The question addressed was at what share of Ga replaced by In the mean nearest-neighbour distance of AlGa5P6 (Pm) would be 2.3817 Å, with a tolerance of 0.0060 Å. It was answered by a series of PET-OMat-S calculations in UPET. No settings other than 0, 40, 60, 80 and 100 % could be used for the runs.

Starting at 60 %, the calculation gave a value of 2.4456 Å. Being too high, the result called for a second run, since one run alone did not indicate the direction. At 80 %, the value was 2.4659 Å.

The last step had gone in the wrong direction, so the next run was made on the other side, at 0 %. It gave 2.3826 Å. As this was within the tolerance, the search stopped at that point.